Using mBJ in VASP, we calculate the minimum direct gap of 11 crystals that contain germanium one by one until one reaches 1.10 eV within 0.20 eV. The crystal structures stem from an earlier LDA relaxation.

For every candidate, we know the mean atomic mass in advance, as the table shows.

| candidate | structure | mean atomic mass (u) |
|---|---|---|
| SiGeSn2O8 | C2/m | 38.84 |
| Si7Ge | R3m | 33.65 |
| GeSnO3 | Amm2 | 47.87 |
| GeO2 | P3_221 | 34.88 |
| Zr2TiGeO8 | Pmm2 | 35.91 |
| GeO2 | P3_121 | 34.88 |
| Si2GeN4 | P2_1/m | 26.40 |
| YTaGe2O6 | Fm-3m | 51.11 |
| GeSn2N4 | P2_1/m | 52.30 |
| Ge2SiN4 | Pm | 32.77 |
| Hg2GeSe4 | I-4 | 112.81 |

The search draws on earlier results for crystals that contain germanium, in which the minimum direct gap is mostly smaller where the mean atomic mass is higher.

The first candidate is GeSn2N4, and its minimum direct gap comes out as 1.93 eV.

Too high. The next candidate, Hg2GeSe4, has a higher mean atomic mass (112.81 u) and yields 1.18 eV.

This crystal is the one the search looks for, so it ends here.